**Search over strain along [001] under uniaxial stress for a target volume per atom of TiSiO4 (P2)**

The strain along [001] under uniaxial stress is sought at which the volume per atom of TiSiO4 (P2) comes to 15.797 Å³, to within 0.030 Å³. Runs use rigid-ion Morse with LAMMPS. The answer is limited to the computed settings, which are -3, -1.5, 0, +1.5 and +3 %.

The first run, at +1.5 %, gives 15.682 Å³. The last result is too low. As stretching a crystal usually gives it more volume, the next candidate is +3 %, whose run gives 15.779 Å³. This value is close enough to 15.797 Å³, so no further runs are needed. Total: two runs.